Searching crystals of space group C2/c for a chosen formation energy

Here the question is which of 12 crystals of space group C2/c reaches a formation energy of -0.4152 eV/atom, within 0.0900 eV/atom. We answer it by calculating one candidate after another with PBEsol in VASP 6.6.1. Earlier calculations supply the volume per atom for all candidates, and the table below lists them.

| candidate | volume per atom (Å³) |
|---|---|
| TaAsO5 | 13.841 |
| Li3HF2 | 8.032 |
| ScAuO3 | 12.686 |
| Na2Mn3P2Cl2 | 17.769 |
| Li2HfO3 | 9.780 |
| Hg2P3Cl | 21.647 |
| NaTaGeO5 | 12.926 |
| Hf2CrN3 | 10.556 |
| Pd3Ir | 14.348 |
| Hf4CN3 | 11.553 |
| VNiPt | 12.652 |
| HfTi2CN2 | 10.292 |

Among crystals of space group C2/c, a larger volume per atom mostly goes with a higher formation energy, as earlier results show. The search uses this to pick candidates.

The search starts with NaTaGeO5, whose formation energy comes out at -2.3735 eV/atom. Too low, so we pick a crystal with a larger volume per atom. The choice is Hg2P3Cl, at 21.647 Å³, which gives -0.2309 eV/atom. Too high, so we pick a crystal with a smaller volume per atom. The choice is Na2Mn3P2Cl2, at 17.769 Å³, which gives -0.3960 eV/atom. This matches the target of -0.4152 eV/atom, and the search stops after three runs.